### Searching among crystals that contain potassium for a target band gap

The task is to find which of 17 crystals that contain potassium has a band gap of 1.02 eV, within 0.20 eV. The band gap is calculated one candidate at a time with PBE in Quantum ESPRESSO 7.5.

Here is the formation energy of each candidate, taken from earlier calculations:

| candidate | structure | formation energy (eV/atom) |
|---|---|---|
| K2AuSb | Cmcm | -0.52 |
| KNaTa2O6 | R3 | -2.63 |
| KTlBr2 | P-3m1 | -1.38 |
| CsKPbH6O6 | R3 | -1.15 |
| K2Li2HfTiN4 | I-42m | -0.89 |
| KAgPbN2 | P-4m2 | 0.86 |
| KNaTiF6 | F-43m | -3.24 |
| KNaAu2 | P4/mmm | -0.25 |
| KLaTeS | R3m | -1.69 |
| KSrN | P4_2/mmc | 0.33 |
| K3SbSe4 | R3c | -0.86 |
| K2TaAgS4 | Fddd | -1.05 |
| K4AgAuSb2 | C2/m | -0.47 |
| KBiO3 | cubic perovskite | -1.06 |
| KHf2BiO6 | Pmm2 | -2.68 |
| K2GaAuI6 | P4/mmm | -0.82 |
| KLaZr2O6 | P4/mmm | -3.19 |

A helpful pattern from earlier work on crystals that contain potassium is that those with a higher formation energy mostly have a smaller band gap. We can use that to decide which candidate to try. For the first run I took KSrN, and the result is 0.00 eV. Too low, so the next choice is a crystal whose formation energy is lower. That is K2AuSb, at -0.52 eV/atom, and it comes out at 0.98 eV. This crystal is the answer, since its result is within the tolerance of the target.